Here, 12 crystals that contain selenium are candidates. One of them should have a minimum direct gap of 4.10 eV, within 0.07 eV. The candidates are calculated one by one with r2SCAN+D3(BJ), using GPAW.

The mean atomic mass is already known for each candidate. It is listed below.

```
candidate	mean atomic mass (u)
CdPSe3 (R-3)	76
Sn4Se7S (Pm)	88
H2Se (P4_2nm)	27
HfPtSe2S2 (P3m1)	99
In4Te2SeS (Cm)	103
As2Se3 (P2_1/c)	77
In2TeSe (Cm)	109
Hf3TiSe8 (C2/m)	101
In8Se5S3 (Cm)	88
Hf2TiSe3S3 (Cm)	82
ZrSeS (P6_3mc)	67
Zn2SeS (P-4m2)	60
```

The choice is guided by earlier results for crystals that contain selenium. In these, a higher mean atomic mass mostly went with a smaller minimum direct gap. A first calculation is made for Hf2TiSe3S3. It gives 0.55 eV. This is too low. So a crystal with a lower mean atomic mass is taken next: H2Se, with 27 u. It gives 4.13 eV. The crystal sought has therefore been found.